At which biaxial strain in the (0001) plane does the volume per atom of CdGeP2 (R3m) come to 21.8 Å³, within 0.1 Å³? Calculations with LDA, carried out in CP2K 2026.2, are used to answer this. Only the settings -3, -1.5, 0, +1.5 and +3 % are available for the runs.

At +3 %, the first calculation yields 23.1 Å³. With the value too high, the choice of the next setting follows from physics: stretching a crystal usually gives it more volume. The run at 0 % gives 22.2 Å³. A straight line through the last two runs reaches the target at about −1.3 %. The nearest available setting is −1.5 %, which gives 21.8 Å³. This result is acceptable within the tolerance, which ends the search.

The following table records each of the runs described above, in the order in which they were made.

<table>
<tr><th>strain (%)</th><th>volume per atom (Å³)</th></tr>
<tr><td>3</td><td>23.1</td></tr>
<tr><td>0</td><td>22.2</td></tr>
<tr><td>−1.5</td><td>21.8</td></tr>
</table>